**Finding the right biaxial strain in the (0001) plane for a chosen density in Si3Ge (R3m)**

At which biaxial strain in the (0001) plane does the density of Si3Ge (R3m) reach 3.081 g/cm³, within 0.010 g/cm³? Calculations with PBE in VASP 6.6.1 can answer this. Runs were possible at a fixed set of settings only. These were 0, +1.5, +3 and +4.5 %.

The search begins at +4.5 %, with a result of 2.864 g/cm³. The search tries +3 % next and gets 2.934 g/cm³. The reason for this choice is simple. The value was too low, and stretching a crystal usually lowers its density. A linear estimate puts the target at roughly -0.1 %. We try 0 %, the nearest setting, and get 3.080 g/cm³. That meets the target of 3.081 g/cm³, so the search is over.